Here the search runs over 13 crystals that contain iron: the aim is a net spin moment per atom of 1.62 μB, within 0.05 μB, and each candidate is calculated on its own with PBEsol in VASP 6.6.1. The density of states near the Fermi level of every candidate is known from earlier calculations and is listed here.

```
candidate     structure  DOS within 0.2 eV of the Fermi level (states/eV per atom)
GdMgFe4           F-43m                                                       1.15
Fe4CoNi3           P4mm                                                       1.01
Mn2Fe2N            Cmmm                                                       1.27
FeCoPd2            P2/m                                                       0.96
ZnFe3        Cu3Au type                                                       0.91
FeRuO3              R3c                                                       0.58
Fe2Cu2AsP          P4mm                                                       0.72
MnFe2BiO6            R3                                                       0.56
FeNi6Pt           Fm-3m                                                       1.15
TiFeNiPt           P4mm                                                       0.81
GaFe4Os2Sn         Amm2                                                       0.97
Fe2Ni2Pt3Ir        Pmmm                                                       0.91
Fe2Pt             P-3m1                                                       1.11
```

Earlier results for crystals that contain iron show that those with a higher density of states near the Fermi level mostly have a larger net spin moment per atom as well, which helps to guide the choice.

For GaFe4Os2Sn, the first crystal calculated, the net spin moment per atom is 1.19 μB. Since the value is below the target, a crystal with a higher density of states near the Fermi level comes next. Fe2Pt, whose density of states near the Fermi level is 1.11 states/eV per atom, yields 1.93 μB. A linear estimate from the two latest results places the target at about 1.05 states/eV per atom in density of states near the Fermi level. Fe4CoNi3, at 1.01 states/eV per atom, is the closest remaining candidate, giving 1.64 μB. With that result, the search has found its crystal, after three runs.